For Ce (fcc), I searched for the share of Ce replaced by La that gives a mean nearest-neighbour distance of 3.2643 Å, within 0.0100 Å. The runs used PBEsol in the unnamed code. Any run would have to use one of 0, 12.5, 75 and 100 %.

The first run, at 0 %, gives 3.2352 Å.

My first run sat at the very end of the available settings. Its value came out too low. So the search can only move in one direction. I ran 12.5 % next. The result is 3.2701 Å. This is close enough to 3.2643 Å. The search ends after two runs.